Question: which of 11 crystals of two elements has a net spin moment per atom of 2.18 μB, within 0.06 μB? The net spin moment per atom is calculated with PBEsol in FLEUR MaX-R8.1, one candidate at a time. Relaxation of the structures was done earlier, with LDA. The table below gives the density of states near the Fermi level of every candidate. These values come from earlier calculations.

| candidate | structure | DOS within 0.2 eV of the Fermi level (states/eV per atom) |
|---|---|---|
| TmCd | CsCl type | 4.13 |
| TmHg | CsCl type | 4.18 |
| Fe4N | Pm-3m | 1.01 |
| GdN | rock salt | 0.07 |
| Co2Pd | CdI2 type | 0.82 |
| NiPt | R-3m | 1.44 |
| Fe4As | Pm-3m | 1.14 |
| FeCo | CsCl type | 0.77 |
| Fe4P | Pm-3m | 1.26 |
| Fe4C | Pm-3m | 1.20 |
| TmZn | CsCl type | 3.76 |

For crystals of two elements, earlier results indicate that the net spin moment per atom is mostly smaller where the density of states near the Fermi level is higher. The search uses this to decide which candidate to try.

Fe4P is calculated first. It gives 1.60 μB.

Too low. Next is a crystal with a lower density of states near the Fermi level, GdN at 0.07 states/eV per atom. Result: 3.50 μB.

A linear estimate from the last two results gives a density of states near the Fermi level of about 0.90 states/eV per atom. The nearest candidate left is Co2Pd (0.82 states/eV per atom). Result: 1.24 μB.

A straight line through the last two results puts the target at a density of states near the Fermi level of about 0.51 states/eV per atom. Of the candidates left, FeCo comes nearest, with 0.77 states/eV per atom. It gives 2.19 μB.

That matches 2.18 μB. Search done after four runs.